The question is at which biaxial strain in the (001) plane the band gap of Ge3Sn3N8 (Pm) reaches 0.785 eV, within 0.006 eV. I answered it with calculations using BLYP in SIESTA 5.4.2. The crystal structures had been relaxed with PBEsol before these calculations. Keep in mind that calculations could only be done for 0, +0.75, +1.5 and +2.25 %.

The first run, at +2.25 %, gives 0.699 eV.

With the first run at the end of the range already too low, the search could only move one way. Running +1.5 % gave 0.746 eV.

From a linear estimate through the last two runs, the target should be near +0.88 %. The closest available setting, +0.75 %, gives 0.783 eV.

That matches 0.785 eV within tolerance, so the search is done.